### Solution: choosing the share of Pt replaced by Pd that gives CrPt3 (Cu3Au type) its wanted volume per atom

The task is to find the share of Pt replaced by Pd at which CrPt3 (Cu3Au type) has a volume per atom of 14.27 Å³, within 0.02 Å³. The runs use PBEsol in the unnamed code. Results can be obtained for 0, 33.3, 50, 83.3 and 100 %, and for no other settings.

Run one is made at 83.3 % and gives 14.12 Å³. Since the value is too low and a single run gives no direction, a second run follows at 100 %, with 14.10 Å³. The value moved away from the target. Going the other way, to 50 %, gives 14.22 Å³. Next comes 33.3 %, the available setting nearest to 29 %, where a straight line through the last two runs reaches the target. It gives 14.27 Å³. The search therefore ends here, after four runs, with a result close enough to 14.27 Å³.